# Locating the biaxial strain in the (11-20) plane at which Al2Ga3InN6 (R3) reaches a set density

At which biaxial strain in the (11-20) plane does the density of Al2Ga3InN6 (R3) reach 5.54 g/cm³, within 0.01 g/cm³? We answer this with r2SCAN calculations in VASP 6.6.1. Runs are possible only at -3, -2, -1 and 0 %, so the answer is limited to these settings.

Starting from 0 %, the calculation returns 5.47 g/cm³.

The current result is too low, and stretching a crystal usually lowers its density. The search accordingly continues with −1 % and obtains 5.55 g/cm³. The result is close enough to 5.54 g/cm³, and no further runs are needed.